We have 12 crystals that contain selenium to choose from. We want one with a formation energy of -1.2000 eV/atom, give or take 0.0300 eV/atom. Each candidate is calculated in turn with PBE+D3 in CP2K.

For each candidate we already know the mean atomic mass. The table lists it.

```
candidate     structure  mean atomic mass (u)
BiSbSe2Br2       P2_1/m                   108
Cd5Hg3SeS7          R3m                    92
Bi3Se4             R-3m                   135
Zn2Cd2SeS3           Pm                    66
GeSnSe4           P-3m1                    85
Zn2HgTe2Se        I-4m2                   111
Hg3TeSeS           P3m1                   140
Ag2Se            I4/mmm                    98
MgSe        zinc blende                    52
TeSe5                C2                    87
MgSbSe3             R-3                    77
Hg2SeS             P3m1                   128
```

Earlier results give us a rule of thumb for crystals that contain selenium. When the mean atomic mass is higher, the formation energy is mostly higher too. This guides which candidate we try.

First candidate: Zn2Cd2SeS3. Its formation energy is -0.7525 eV/atom. We are above the target. So we look for a lower mean atomic mass. MgSe, at 52 u, gives -1.2085 eV/atom. That is close enough to -1.2000 eV/atom. This crystal is the one we wanted.